Target: an effective electron mass of 0.269 mₑ, within 0.010 mₑ. Candidates: 14 crystals that contain gallium. Method: PBE+D3(BJ) in CP2K, one candidate per run. The structures come from an earlier relaxation with PBE. Earlier calculations provide the following values of minimum direct gap.

```
candidate           minimum direct gap (eV)
Al3Ga2AsP4 (R3m)                        1.3
Al4Ga3As7 (R3m)                         0.8
AlGaO3 (Cm)                             3.1
GaIn4P5 (R3m)                           0.3
GaInO3 (R32)                            1.5
Ga2In2SeS3 (Pm)                         1.6
Al6GaAs7 (R3m)                          1.2
Al8GaInAs10 (Cm)                        1.2
GaAl3N4 (Pm)                            3.4
GaAlP2 (R3m)                            1.9
LuGa3O6 (Cm)                            2.1
Al2GaInSb4 (P-4m2)                      0.3
Rb3GaP2 (C2/c)                          1.2
Ga2Cd3SnO8 (Cm)                         0.4
```

Earlier results for crystals that contain gallium show that a larger minimum direct gap mostly goes with a larger effective electron mass. This guides the choice. The search begins with Al4Ga3As7, which gives 0.056 mₑ. Below the target, the search moves to a larger minimum direct gap and takes LuGa3O6 (2.1 eV). This gives 0.259 mₑ. The result is close enough to 0.269 mₑ, so this is the crystal looked for.